An elastic constant C44 of 59.38 GPa, within 4.00 GPa, is the target of this search among 9 crystals that contain silicon. For each candidate, the elastic constant C44 is obtained from a separate PET-OMAD-S calculation in UPET. Earlier calculations provide the formation energy for each candidate. These values are collected below.

```
candidate          formation energy (eV/atom)
SiGe3Sn2N8 (R-3m)                     −0.2190
Hf2Si2PBr (P4mm)                      −0.8327
LaRu2Si2 (I4/mmm)                     −0.8646
SiSnP2 (I-42d)                         0.0261
TaNbSi2 (R-3m)                        −0.2056
Si9Ge (I-4m2)                          0.0028
InSiB (P6_3/mmc)                       0.3245
SrCu2Si2 (I4/mmm)                     −0.4048
TaMoSi (P-62m)                        −0.5882
```

Among crystals that contain silicon, earlier results show that the elastic constant C44 is mostly lower where the formation energy is higher. The candidates are chosen with this in mind. For SiGe3Sn2N8, the first candidate, the calculated elastic constant C44 is 114.25 GPa. This result is above the target, so a crystal with a higher formation energy is taken next: SiSnP2, whose formation energy is 0.0261 eV/atom. It gives 17.76 GPa. A linear estimate from the last two results places the target near a formation energy of −0.0796 eV/atom. The closest remaining candidate is Si9Ge, at 0.0028 eV/atom, which yields 61.38 GPa. The target is thereby met within the tolerance, and this crystal is taken as the one looked for.